This search concerns In4Te2SeS (Fmm2) and its volume per atom. The target is 25.93 Å³, with a tolerance of 0.30 Å³. The setting to vary is the pressure, and the runs use PBEsol in SIESTA. Runs can be carried out at 0, 1, 2 and 4 GPa and at no other settings.

The first run is at 0 GPa. It gives 28.86 Å³.

The last value was too high. It is known that pressure lowers the volume per atom. We therefore try 2 GPa. With this setting the result is 26.73 Å³.

The last step went the right way but not far enough. The next run is at 4 GPa, further on. It gives 25.31 Å³.

No available setting meets the target. The results for 2 GPa and 4 GPa lie on either side of 25.93 Å³. Both miss the tolerance. The closest is 4 GPa, which gives 25.31 Å³. Straight-line interpolation puts the target at about 3.1 GPa.